# Finding the biaxial strain in the (010) plane at which Cd5Hg3Te8 (Pm) reaches a target density

Target: a density of 6.75 g/cm³ for Cd5Hg3Te8 (Pm), within 0.02 g/cm³. Setting to vary: biaxial strain in the (010) plane. Each value is calculated with PET-OMAD-S in UPET. The available settings are -3, -1.5, 0, +1.5 and +3 %. No other values can be run.

Starting at 0 % gives 6.59 g/cm³. So far the value is too low. Physics helps here: stretching a crystal usually lowers its density. The next run therefore uses -1.5 % and gives 6.68 g/cm³. From the last two runs, a linear estimate gives about -2.7 %. The closest setting we can use is -3 %. This gives 6.76 g/cm³. This is within the tolerance. The search ends after three runs.